## Which of the crystals that contain niobium has the wanted minimum direct gap?

Here we search among 13 crystals that contain niobium for one with a minimum direct gap of 0.88 eV, within 0.10 eV. Each candidate is calculated in turn with PBEsol in Quantum ESPRESSO 7.5. The crystal structures had been relaxed with PBE before these calculations. Each candidate comes with a known mean atomic mass, as listed below.

| candidate | structure | mean atomic mass (u) |
|---|---|---|
| LaNbSi2O8 | I-4m2 | 34.66 |
| LiNbO3 | C2/m | 29.57 |
| Li2TaNbO6 | R3 | 38.37 |
| Ba2ScNbO6 | Amm2 | 50.85 |
| Sr2MgNb2PbO9 | P-3m1 | 49.10 |
| Nb2Pd3S8 | Pbam | 58.58 |
| LiNbO3 | R3c | 29.57 |
| TaNbO5 | I4mm | 50.55 |
| K2TaNbO6 | P4mm | 44.80 |
| YNbO4 | C2/c | 40.97 |
| Na2TaNbO6 | R3 | 41.58 |
| TaNb2AsO10 | Pm | 42.98 |
| K6TaNbSe16 | C2 | 73.83 |

For crystals that contain niobium, earlier results suggest that the minimum direct gap is mostly smaller where the mean atomic mass is higher. We let this guide the search.

The first candidate is LiNbO3 (R3c), and its minimum direct gap comes out as 3.54 eV. The value is too high. Nb2Pd3S8 has a higher mean atomic mass, namely 58.58 u, so it comes next, giving 0.86 eV. This crystal meets the target of 0.88 eV within the tolerance, which ends the search after two runs.